# Finding the share of W replaced by Mo that gives W2Se3S (single layer) its wanted lattice parameter b

The task: find the share of W replaced by Mo that gives W2Se3S (single layer) a lattice parameter b of 5.6350 Å, within 0.0010 Å. We use Stillinger-Weber in LAMMPS. Only the settings 0, 25, 50, 75 and 100 % are available for a run, and the search stays within them.

We start at 50 % and obtain 5.6439 Å. This is too high, and a single run does not show which way to go. A second run at 0 % gives 5.6277 Å. A linear estimate from the last two runs puts the target near 23 %. We run the nearest available setting, 25 %, and obtain 5.6353 Å. With this value inside the tolerance, no further run is needed.